The question is which of 10 crystals of two elements has a band gap of 0.59 eV, within 0.10 eV. The band gap is calculated with PBE+D4 in VASP 6.6.1, one candidate at a time. The mean atomic mass of each candidate is already known and is listed in the following table.

| candidate | mean atomic mass (u) |
|---|---|
| BP (zinc blende) | 21 |
| Cu2O (Pn-3m) | 48 |
| MgH2 (rutile) | 9 |
| AlN (zinc blende) | 20 |
| Sb2Se3 (R-3m) | 96 |
| HgSe (zinc blende) | 140 |
| Bi2Te3 (R-3m) | 160 |
| Na2S (antifluorite) | 26 |
| MgZn (WC type) | 45 |
| MgAg (CsCl type) | 66 |

The choice was guided by earlier results for crystals of two elements, in which a higher mean atomic mass usually accompanied a smaller band gap.

The first candidate is HgSe, whose band gap comes out as 0.00 eV.

Since the value falls short of the target, the next candidate is Sb2Se3, whose mean atomic mass is lower at 96 u. Its result is 0.00 eV.

The value being too low, the search turns to Cu2O, which has a lower mean atomic mass (48 u). Its calculated value is 0.53 eV.

This crystal is therefore the one that was sought, and the search ended there.